Screening crystals of space group P3m1 by Fermi velocity

Here the goal is a Fermi velocity of 4.773 ×10⁵ m/s, to within 0.200 ×10⁵ m/s, among 12 crystals of space group P3m1. I did the calculations one by one with PW91 in GPAW 26.7.0. The table below gives the known mean atomic mass of each candidate.

| candidate | mean atomic mass (u) |
|---|---|
| NbWMo | 124.2 |
| ZrHfCN | 73.9 |
| InCuAuSb | 124.3 |
| HfNbCN | 74.4 |
| InAuPdSb | 135.0 |
| Ni2SeS | 57.1 |
| AgPdSnSb | 113.7 |
| Cr2SeS | 53.8 |
| Mn2SeS | 55.2 |
| AuPdSnSb | 136.0 |
| CuAgPt | 122.2 |
| HfTaCN | 96.4 |

Among crystals of space group P3m1, a higher mean atomic mass has mostly gone with a higher Fermi velocity in earlier results. I relied on that when picking candidates.

The first run, on Mn2SeS, gives 1.532 ×10⁵ m/s. To bring the value up, HfTaCN is chosen for its higher mean atomic mass (96.4 u). Result: 4.829 ×10⁵ m/s. So this crystal is the answer, after two runs.